## Finding the pressure that gives AuO2F6 (P-1) its wanted density

Which pressure gives AuO2F6 (P-1) a density of 5.14 g/cm³, within 0.03 g/cm³, is the question here, and calculations with rev-vdW-DF2 in VASP settle it. We restrict the runs to 0, 1.5, 3 and 4.5 GPa, and no intermediate settings are computed.

The first run, at 0 GPa, gives 4.88 g/cm³.

The value so far is too low. Since pressure raises the density, the search moves to 3 GPa, which gives 5.37 g/cm³.

A linear estimate places the target at about 1.6 GPa. Taking the nearest available setting, 1.5 GPa, we obtain 5.16 g/cm³.

This is within the tolerance of the target value, so the search ends.